## Which of the crystals of two elements has the wanted band gap

I looked for a crystal among 9 crystals of two elements whose band gap is 2.769 eV, allowing 0.200 eV either way, using HSE06@PBE in GPAW 26.7.0 on one candidate at a time. I used structures relaxed with PBE+D3(BJ) as input for these calculations. The mean atomic mass is already known for every candidate and is listed below.

```
candidate,mean atomic mass (u)
PF5 (I4/m),21
SnCl4 (P2/c),52
BeI2 (Ibam),88
HgO (P3_121),108
NbF5 (I4/m),31
Bi2Se3 (C2/c),131
BiCl3 (C2/m),79
LaI3 (R-3),130
H2O (Cmc2_1),6
```

Among crystals of two elements, a higher mean atomic mass has mostly gone with a smaller band gap in earlier results, so I let that guide which candidate to try.

I start with PF5, which gives 8.564 eV. That is too high, so I take a crystal with a higher mean atomic mass: LaI3, with 130 u. It gives 4.540 eV. The result is too high. Next is Bi2Se3, whose mean atomic mass is higher at 131 u, and it gives 0.988 eV. This entry ends the search. Judging by the computed values and the rule I followed, the target crystal would need a mean atomic mass from 130 u to 131 u. I could not find an untried candidate within those bounds. Of all results, LaI3's 4.540 eV was the closest.